Here the question is at which pressure the c-axis lattice thermal conductivity at 300 K of MoN2 (P6_3/mmc) comes to 145.16 W/(m K) (within 3.00 W/(m K)). Calculations with r2SCAN in VASP 6.6.1 provide the answer. Runs are available at 0, 5, 10, 15 and 20 GPa and at no other settings.

At 0 GPa, the starting point, the result is 129.71 W/(m K). Because the first run was already at a limit of the range and came out too low, the remaining choices all fall on one side. 10 GPa was next in line and produced 160.78 W/(m K). A straight line through the last two runs reaches the target at about 5.0 GPa. The nearest available setting is 5 GPa, which gives 143.46 W/(m K). The result falls within the tolerance, so this setting is the one we keep.